## A target maximum zone-centre phonon frequency without LO shift among crystals of four elements

This search goes through 12 crystals of four elements for a maximum zone-centre phonon frequency without LO shift of 819 cm⁻¹, within 20 cm⁻¹. PBE calculations in VASP treat one candidate at a time. The table lists the known mean atomic mass for each candidate.

| candidate | mean atomic mass (u) |
|---|---|
| Ga3SbAsP (Imm2) | 73 |
| CsRbSiF6 (F-43m) | 40 |
| NaSn2BiO6 (P4mm) | 57 |
| NbVPC (R3m) | 47 |
| Cs2GePbCl6 (P4/mmm) | 76 |
| CaGaSnH (P3m1) | 57 |
| ZnIn4CdO8 (F-43m) | 55 |
| CaAl2GaAs (P3m1) | 48 |
| Li3LaBiP (P3m1) | 67 |
| Mg4Al6SO12 (I-43m) | 21 |
| AlIn2Sb2P (P3m1) | 89 |
| Zn2BeHgS4 (P3m1) | 59 |

For crystals of four elements, earlier results link a higher mean atomic mass to a lower maximum zone-centre phonon frequency without LO shift in most cases, which helps pick the next candidate.

Ga3SbAsP comes first. Its maximum zone-centre phonon frequency without LO shift is 319 cm⁻¹. The last result is too low. A lower mean atomic mass points to CsRbSiF6 (40 u), which gives 687 cm⁻¹. The last two results, joined by a straight line, reach the target at a mean atomic mass of about 28 u. Of those left, Mg4Al6SO12 (21 u) is closest. It gives 814 cm⁻¹. This is the crystal that was looked for, so the search ends.